Calculations with r2SCAN+D3(BJ) in the unnamed code, made one candidate at a time, are used to find which of 12 crystals that contain tellurium reaches a minimum direct gap of 0.86 eV, within 0.06 eV.

Here are the candidates alongside their mean nearest-neighbour distance, as found in earlier calculations.

| candidate | mean nearest-neighbour distance (Å) |
|---|---|
| Zn2Cd4TeS5 (P3m1) | 2.45 |
| W4TeS7 (P3m1) | 2.43 |
| Bi3SbTe3Se3 (Cm) | 2.91 |
| Bi2Sb2Te5Se (Pm) | 3.03 |
| Cd5Te2Se2S (R3m) | 2.66 |
| TeCO (R3m) | 1.41 |
| Mo2Te3Se (P3m1) | 2.66 |
| InTe (P-6m2) | 2.81 |
| Al2TeSe (R3m) | 2.55 |
| BiAsTe3 (C2/m) | 2.91 |
| Sb6Te4Se4S (Cm) | 2.86 |
| Zn5Te2Se2S (R3m) | 2.46 |

Among crystals that contain tellurium, a larger mean nearest-neighbour distance has usually gone together with a smaller minimum direct gap. That pattern steers the search.

For BiAsTe3, the first crystal calculated, the minimum direct gap is 0.35 eV.

Too low, so we turn to a smaller mean nearest-neighbour distance, choosing Cd5Te2Se2S (2.66 Å), which gives 0.46 eV.

That is too low, so the next candidate should have a smaller mean nearest-neighbour distance: Zn5Te2Se2S, with 2.46 Å. It gives 0.91 eV.

This crystal is the one the search set out to find.